**Which of the crystals of space group P2/m has the required longitudinal speed of sound?**

Which of 11 crystals of space group P2/m has a longitudinal speed of sound of 6.821 km/s, to within 0.090 km/s? The longitudinal speed of sound is calculated with PBEsol in GPAW, one candidate at a time. The table below gives the mean nearest-neighbour distance of each candidate, taken from earlier calculations.

```
candidate  mean nearest-neighbour distance (Å)
Y2ScAlN4                                 2.246
YAl2InN4                                 2.138
ScAlIn2N4                                2.184
BaSrPb4                                  3.167
Hf2GeSnO8                                1.998
LuScIn2N4                                2.288
Hf2SiGeO8                                1.897
AlNiCu2                                  2.485
YSc2InN4                                 2.270
Mg4ZnCdO6                                2.118
KYSO                                     2.541
```

Earlier results for crystals of space group P2/m show that those with a larger mean nearest-neighbour distance mostly have a lower longitudinal speed of sound. We use this to guide the choice.

1. Take KYSO first. Its calculated longitudinal speed of sound is 5.553 km/s.
2. That is too low, so we turn to a crystal with a smaller mean nearest-neighbour distance: YSc2InN4, whose mean nearest-neighbour distance is 2.270 Å. It gives 7.815 km/s.
3. Drawing a straight line through the two most recent results, we expect the target near a mean nearest-neighbour distance of 2.389 Å. The closest remaining candidate is AlNiCu2, at 2.485 Å, which yields 5.572 km/s.
4. The straight line through the last pair of results reaches the target at a mean nearest-neighbour distance of about 2.365 Å. We therefore take LuScIn2N4, whose mean nearest-neighbour distance is 2.288 Å, and find 6.231 km/s.

Taking the results so far together with the rule that has guided the search, the crystal we are looking for should have a mean nearest-neighbour distance between 2.270 Å and 2.288 Å. None of the candidates not yet tried falls within that range, so the search ends here. The closest result was that of LuScIn2N4, at 6.231 km/s.